Runs with mBJ in VASP were carried out on SiGe (Pnma) to find the strain along [010] under uniaxial stress that gives a minimum direct gap of 0.644 eV, within 0.020 eV. All calculations were performed on structures previously relaxed with PBE. For this question, results can be obtained at 0, +1, +2 and +3 % only.

A first run was made at 0 %, giving 0.939 eV.

The first run used an extreme setting and gave too high a value. The search can therefore proceed in one direction only, and +2 % is selected next. The result is 0.775 eV.

Drawing a straight line through the last two results gives about +3.6 % for the target. At +3 %, the nearest setting available, 0.634 eV was found.

The value is accepted, since it falls within the tolerance of the target. The search ends after three runs.